The task is to find, among 12 crystals that contain germanium, one whose mean nearest-neighbour distance equals 2.5850 Å within 0.0300 Å. Each candidate is calculated in turn with the unnamed code at the r2SCAN+rVV10 level. For each candidate, the mean atomic mass is available in advance, as shown below.

| candidate | structure | mean atomic mass (u) |
|---|---|---|
| InNi4Ge3 | Im-3m | 70.94 |
| Pt2Ru2SiGe | R3m | 115.50 |
| Zr2SiGeO8 | I-4 | 34.26 |
| ScGe2SbSe5 | P3m1 | 78.54 |
| V2Co4Si3Ge | Amm2 | 49.45 |
| Si4Ge5Pb2C | P3m1 | 75.16 |
| Cu2GeTeS2 | Imm2 | 65.24 |
| SiGe3Sn4O16 | Imm2 | 40.70 |
| GeSnO3 | R32 | 47.87 |
| TaSi3Ge2C2 | P3m1 | 54.31 |
| Si2Ge2PbC | P3m1 | 70.11 |
| ZrTi3Ni4Ge4 | P-43m | 63.34 |

Among crystals that contain germanium, those with a higher mean atomic mass have mostly been found to have a larger mean nearest-neighbour distance as well. The choice is guided accordingly.

The first candidate is GeSnO3, and its mean nearest-neighbour distance comes out as 1.9934 Å. The value falls short of the target. Next, ScGe2SbSe5 is chosen for its higher mean atomic mass (78.54 u), and 2.7293 Å is obtained. A straight line through the last two results puts the target at a mean atomic mass of about 72.53 u. Of the remaining candidates, InNi4Ge3 comes nearest (70.94 u) and gives 2.5739 Å. This is the crystal that was sought, and the search ends after three runs.